# The density of Co2Ir (P3m1) as a function of strain along [1-100] under uniaxial stress: locating a target value

We want to find the strain along [1-100] under uniaxial stress at which Co2Ir (P3m1) has a density of 13.810 g/cm³, to within 0.006 g/cm³. The calculations are done with MACE-MPA-0 in MACE. In this protocol, the allowed settings are fixed to -1, -0.5, 0, +0.5 and +1 %. Intermediate settings cannot be run.

We begin with 0 %, which yields 13.845 g/cm³.

Known from physics: stretching a crystal usually lowers its density. With the current value too high, the search moves to +0.5 % and obtains 13.814 g/cm³. This lies within the tolerance around the target of 13.810 g/cm³, so the search ends after two runs.